For Be2C (antifluorite), we want a minimum direct gap of 4.030 eV (within 0.010 eV) and ask which strain along [111] under uniaxial stress gives it. Calculations with PBEsol in VASP were used to find out. Our choice was restricted to the settings we could actually run, which were -2.25, -1.5, -0.75 and 0 %.

At 0 %, the result is 4.102 eV. The value from the first run, at the extreme setting, was too high. With only one direction left to go, we moved on to -1.5 %. This run gave 3.958 eV. From a straight line through the last two runs we expect the target at about -0.75 %. The nearest setting is -0.75 %, giving 4.030 eV. That lies within the tolerance of the target, so no more runs are needed.

Here are all of the runs from this section, listed in the order they were carried out.

```
strain (%)	minimum direct gap (eV)
0	4.102
-1.5	3.958
-0.75	4.030
```